**The thickness of a film with (010) faces at which Li2AgCl3 (Immm) reaches the wanted mean nearest-neighbour distance**

We looked for the thickness of a film with (010) faces that brings the mean nearest-neighbour distance of Li2AgCl3 (Immm) to 2.5261 Å, with a tolerance of 0.0003 Å, using PBEsol in Quantum ESPRESSO 7.5. Our choice was restricted to the settings we could actually run, which were 5.2, 7.9, 10.5 and 13.1 Å.

We started at 13.1 Å and got 2.5337 Å. The value from the first run, at the extreme setting, was too high. With only one direction left to go, we moved on to 7.9 Å. This run gave 2.5254 Å.

The target falls between what we got at 7.9 Å and at 13.1 Å. We therefore ran 10.5 Å, between the two, and got 2.5261 Å. This is close enough to 2.5261 Å, and we are done after three runs.